# Biaxial strain in the (100) plane required for a given density of Sr2TiO4 (I4/mmm)

At which biaxial strain in the (100) plane does Sr2TiO4 (I4/mmm) attain a density of 5.003 g/cm³, within 0.010 g/cm³? The question was addressed by a series of PBEsol calculations in SIESTA. Calculations are available only at -1.5, -0.75, 0, +0.75 and +1.5 %.

At +1.5 %, the first calculation yielded 4.948 g/cm³.

It is known that stretching a crystal usually lowers its density. Because the current value is too low, +0.75 % was chosen next, and it yielded 5.004 g/cm³. This is within the tolerance of the target, and the search was ended after two runs.